A target density of states near the Fermi level among crystals of space group P2/m that contain platinum

We search 14 crystals of space group P2/m that contain platinum for a density of states near the Fermi level of 0.611 states/eV per atom, within 0.050 states/eV per atom, calculating one candidate after another with PBE as implemented in VASP. Earlier calculations give the volume per atom of each candidate, as listed below.

```
candidate    volume per atom (Å³)
Zn3Pt4Si3                  16.008
Ni2PtSi4Ge                 14.794
AlCu2Pt                    13.562
Ni2PdPt                    13.451
Fe3Pt                      13.071
PtIr3                      15.162
NiPtRu2                    13.629
Ni5Pt                      11.845
Zn3Ga3Pt4                  16.748
MnFe2Pt3                   14.291
CoCu2Pt                    12.854
Mn5Pd3Pt2                  15.157
Ag3Pt                      17.208
Au3Pd2Pt2Rh                16.152
```

For crystals of space group P2/m that contain platinum, a larger volume per atom has mostly gone along with a lower density of states near the Fermi level in earlier results. That trend guides which candidate to try. Our first calculation, for Ni2PtSi4Ge, yields 0.358 states/eV per atom. The last result is too low, which points to a crystal with a smaller volume per atom. For NiPtRu2, with 13.629 Å³, we get 1.550 states/eV per atom. From a linear estimate based on the last two results, the target lies at a volume per atom of about 14.547 Å³. Among those left, MnFe2Pt3 is nearest (14.291 Å³) and gives 0.634 states/eV per atom. That meets the target: MnFe2Pt3 gives 0.634 states/eV per atom, after three runs in total.